### Share of Cu replaced by Pd and the density of Zr3Cu4Si2 (P-62m)

Using SevenNet-l3i5 in SevenNet, I searched for the share of Cu replaced by Pd at which Zr3Cu4Si2 (P-62m) has a density of 6.8 g/cm³, within 0.1 g/cm³. I can only run the calculation at the following settings: 0, 25, 50 and 75 %.

I started at 25 %, which gives 7.2 g/cm³.
Since the result is too high and one run cannot show the direction, I ran a second calculation at 50 %. The result is 7.5 g/cm³.
That moved away from the target, so the next run was on the other side, at 0 %. The result is 6.9 g/cm³.
The result meets the target of 6.8 g/cm³ within the tolerance, so the search ends after three runs.

The table below lists all runs described above, in the order in which I made them.

| share replaced (%) | density (g/cm³) |
|---|---|
| 25 | 7.2 |
| 50 | 7.5 |
| 0 | 6.9 |